### Setting the density of MnFeCo3Pd3 (P4mm) through the biaxial strain in the (001) plane

Calculations with PBE, carried out in Quantum ESPRESSO, are used to find the biaxial strain in the (001) plane at which MnFeCo3Pd3 (P4mm) has a density of 9.43 g/cm³, to within 0.01 g/cm³. At settings other than -0.8, 0, +0.8 and +1.6 %, no runs could be done.

The calculation at 0 % serves as a starting point and gives 9.50 g/cm³. It is known that stretching a crystal usually lowers its density. With the current value too high, the search therefore moves to +1.6 %, where the result is 9.43 g/cm³. With this value the tolerance is met, and the search is complete.